**Search over pressure for a chosen mean nearest-neighbour distance of ScGaIn2O6 (P-6m2)**

This search determined the pressure at which the mean nearest-neighbour distance of ScGaIn2O6 (P-6m2) equalled 2.028 Å within 0.002 Å, using PBE in VASP 6.6.1. Calculations could be carried out only at 0, 2, 4, 6 and 8 GPa.

The run at 0 GPa came first and gave 2.059 Å. The value so far was too high. Since pressure usually brings the atoms closer together, the next run used 4 GPa, which gave 2.042 Å. From the last two runs, a linear estimate placed the target at roughly 7.3 GPa. The nearest setting available was 8 GPa, which gave 2.027 Å. This met the tolerance, and the search stopped after three runs.